# A worked search: matching a target band gap among crystals of space group P6_3mc

Here we search 11 crystals of space group P6_3mc for one with a band gap of 1.563 eV, with a tolerance of 0.090 eV. Each step is an r2SCAN calculation in GPAW for a single candidate. The following table collects the formation energy of each candidate from earlier calculations.

| candidate | formation energy (eV/atom) |
|---|---|
| KSnSb | -0.432 |
| YAuGe | -0.941 |
| Ba3AlPO7 | -2.959 |
| Cd2TeSe | -0.640 |
| MgPbSe2 | -0.922 |
| NbSbC2 | 0.573 |
| TaSbC2 | 0.529 |
| VSbC2 | 0.720 |
| K6ZnSe4 | -1.283 |
| Na6ZnSe4 | -1.208 |
| ZrHfRe4 | -0.439 |

Earlier results for crystals of space group P6_3mc show that those with a higher formation energy mostly have a smaller band gap. We can use this to guide our choice.

Our first calculation is for K6ZnSe4, with a result of 2.112 eV.

The result is above the target. Following the rule of thumb, we move to a higher formation energy and choose MgPbSe2 (-0.922 eV/atom), which gives 1.513 eV.

This is within the tolerance of the target, so this crystal is the one we were looking for.